Using r2SCAN in the unnamed code, we calculate the elastic constant C44 of 8 crystals of three elements one by one until a value of 142.2 GPa, within 5.0 GPa, is found. As a starting point, the table below gives the volume per atom of each candidate, taken from earlier calculations.

| candidate | structure | volume per atom (Å³) |
|---|---|---|
| BaSnO2 | P4mm | 18.631 |
| Mg3Sn2S2 | R-3m | 22.824 |
| Sc3GaAs4 | P3m1 | 24.991 |
| ZrIrP2 | P4/nmm | 15.993 |
| HfNbC2 | I4_1/amd | 11.816 |
| Ti2CO | R-3m | 9.989 |
| ThNa2F6 | P-62m | 13.008 |
| Zn4SeS3 | P3m1 | 20.353 |

For crystals of three elements, earlier results indicate that the elastic constant C44 is mostly lower when the volume per atom is larger. The search makes use of this.

The search begins with Sc3GaAs4. Its elastic constant C44 is 22.3 GPa.

Because this is too low, the search moves to ZrIrP2, a crystal with a smaller volume per atom of 15.993 Å³. Its result is 76.0 GPa.

This is too low, so a crystal with a smaller volume per atom comes next: Ti2CO, whose volume per atom is 9.989 Å³. It gives 144.8 GPa.

With this result, the crystal sought has been found, after three runs in total.